We calculate the electron affinity of 8 films with (11-20) faces one after the other with PBE+D3(BJ) in GPAW 26.7.0, until a value lies within 0.1 eV of 3.0 eV. Lattice parameters and atomic positions were fixed at the values from a PBE relaxation.

The table below lists the band gap of every candidate, taken from earlier calculations.

| candidate | crystal structure | film | band gap (eV) |
|---|---|---|---|
| AlGaSbAs(11-20) | P3m1 | 10.6 Å | 1.0 |
| In3As2P(11-20) | P3m1 | 6.5 Å | 0.6 |
| CuCl(11-20) | wurtzite | 7.7 Å | 1.3 |
| MgSnAs2(11-20) | – | 9 Å, As at the surface | 0.6 |
| Li4IN(11-20) | R-3m | 7.7 Å | 1.8 |
| SiPb(11-20) | wurtzite | 8.8 Å | 0.4 |
| AlGaBiSb(11-20) | – | 9 Å, Bi at the surface | 0.6 |
| Cd2Si2SbAs3(11-20) | – | 8 Å, Sb at the surface | 0.3 |

Earlier results show a trend for films with (11-20) faces. Those whose band gap is larger mostly have a smaller electron affinity, and this guides the selection.

The search begins with In3As2P(11-20), which gives 4.3 eV. Since the value is above the target, the next candidate has a larger band gap: CuCl(11-20) at 1.3 eV, giving 3.0 eV. This value matches the target of 3.0 eV within the tolerance, so the search ends with this crystal.